**Locating a target mean nearest-neighbour distance for Ga4TeSe2S (P3m1) by scanning the biaxial strain in the (0001) plane**

This work finds, by LDA calculations with SIESTA 5.4.2, the biaxial strain in the (0001) plane for which the mean nearest-neighbour distance of Ga4TeSe2S (P3m1) equals 2.418 Å to within 0.001 Å. Runs are available at -3.6, -2.4, -1.2 and 0 % and at no intermediate values.

Starting from 0 %, the result is 2.443 Å.

At this stage the result is too high. It is known that stretching a crystal usually moves its atoms apart. The search therefore moves to −1.2 %, which yields 2.435 Å.

Following a straight line through the latest pair of runs points to roughly −3.7 %. The calculation at −3.6 % returns 2.418 Å.

Since this matches the target of 2.418 Å within the tolerance, no further runs are needed.

For reference, each run is given below in chronological order.

```
strain (%),mean nearest-neighbour distance (Å)
0,2.443
-1.2,2.435
-3.6,2.418
```